Search for a specified Young's modulus in crystals that contain cadmium

Which of 9 crystals that contain cadmium has a Young's modulus of 40.50 GPa, within 0.80 GPa? We answer this by calculating the Young's modulus of one candidate after another with r2SCAN in GPAW.

For each candidate, the formation energy from earlier calculations is given below.

| candidate | formation energy (eV/atom) |
|---|---|
| Cd4Te3Se (Amm2) | -0.5975 |
| CdTe (zinc blende) | -0.5647 |
| ZnCdHgSe3 (P3m1) | -0.5987 |
| Cd2SnPbP4 (I-4) | -0.0966 |
| NaAlCd2Te4 (I-42m) | -0.6850 |
| CsCdI3 (cubic perovskite) | -1.2813 |
| In2CdSe4 (I-4) | -0.7370 |
| AlCd2CuTe4 (I-42m) | -0.4869 |
| HgCdSe2 (P3m1) | -0.5142 |

For crystals that contain cadmium, earlier results indicate that the Young's modulus is mostly higher where the formation energy is higher. This trend guides the search.

The first candidate is CsCdI3, with a calculated Young's modulus of 28.24 GPa. This is below the target, so a crystal with a higher formation energy is next: In2CdSe4, with -0.7370 eV/atom. It gives 40.32 GPa. In2CdSe4 gives 40.32 GPa, which meets the target, and the search ends.